### Which of the crystals of space group P6_3mc has the wanted minimum direct gap

Target: a minimum direct gap of 2.91 eV, within 0.06 eV. Candidates: 8 crystals of space group P6_3mc. Each is calculated in turn with mBJ in VASP. Before these calculations, each structure was relaxed with r2SCAN.

The table lists the known mean atomic mass for each candidate.

| candidate | mean atomic mass (u) |
|---|---|
| CaAlAsO | 39.50 |
| ZnS | 48.72 |
| CaAlBiO | 73.01 |
| Zn2CdSe3 | 80.01 |
| CaAlSbO | 51.20 |
| Mg3TeSe2 | 59.74 |
| SrPbO3 | 68.56 |
| CaAlPO | 28.51 |

The choice is guided by earlier results for crystals of space group P6_3mc: where the mean atomic mass is higher, the minimum direct gap is mostly smaller.

Starting with ZnS gives 3.80 eV.

Above the target. SrPbO3 has a higher mean atomic mass, 68.56 u, and gives 2.96 eV.

A match. Search finished after two runs.